# Finding the thickness of a film with (10-10) faces at which CdSe (wurtzite) reaches a target electron affinity

Calculations with PBEsol in VASP 6.6.1 are used to determine the thickness of a film with (10-10) faces at which the electron affinity of CdSe (wurtzite) equals 4.397 eV, within a tolerance of 0.040 eV. Only the settings 3.7, 7.5, 11.2 and 14.9 Å can be used in the calculations.

We begin at 3.7 Å and obtain 3.887 eV. An extreme setting was tried first. Its result falls short of the target, which leaves settings on one side only. Next: 11.2 Å, with 4.557 eV. The target lies between the results at 3.7 Å and 11.2 Å, so the next run is made at 7.5 Å, between them. It gives 4.383 eV. The result falls within the tolerance, and the search stops after three runs.

For reference, the following table summarises every run in the sequence in which it was performed.

| thickness (Å) | electron affinity (eV) |
|---|---|
| 3.7 | 3.887 |
| 11.2 | 4.557 |
| 7.5 | 4.383 |